For Cs2GeCl6 (Fm-3m), the aim was to find the biaxial strain in the (001) plane at which the band gap reaches 2.05 eV, to within 0.01 eV. The calculations were made with PBEsol in VASP. As it stands, we can compute results at -2.25, -1.5, -0.75 and 0 % and at no other settings.

A first run at 0 % gave a value of 2.18 eV. With the extreme setting of the first run giving too high a result, every remaining candidate lay on a single side of it. Of these, -1.5 % was tried next, and the calculation returned 2.09 eV. A linear estimate based on the last two runs gives about -2.17 %, so I took the nearest available setting, -2.25 %. It gave 2.04 eV. As this is within the tolerance, no further runs were needed. The search took three runs in total.